This search concerns RbKBrF (Pmmm): which pressure gives a lattice parameter c of 5.42 Å, within 0.02 Å? Each run is a PBEsol calculation in GPAW. Only the settings 0, 1, 2 and 3 GPa are available, so the search is limited to these values.

We start at 0 GPa and get 5.67 Å. The current value is too high. From physics, pressure usually shortens the lattice parameters. That points us to 2 GPa, and the run gives 5.43 Å. This is within the tolerance, so the search ends here.